Setting the band gap of Sc2TaNbO8 (Pnc2) by adjusting the biaxial strain in the (001) plane

The band gap of Sc2TaNbO8 (Pnc2) should come to 2.88 eV, within 0.01 eV. Runs with PBEsol in VASP search for the biaxial strain in the (001) plane that gives it. Settings are limited to -1.2, 0, +1.2 and +2.4 %.

The first run, at 0 %, gives 2.95 eV. The result is too high. To find the direction, a second run is made at +2.4 %, which gives 2.82 eV. From the last two runs, a straight line points to about +1.3 %. Running at the nearest setting, +1.2 %, gives 2.88 eV. The target, 2.88 eV, is reached within tolerance, so the search ends here after three runs.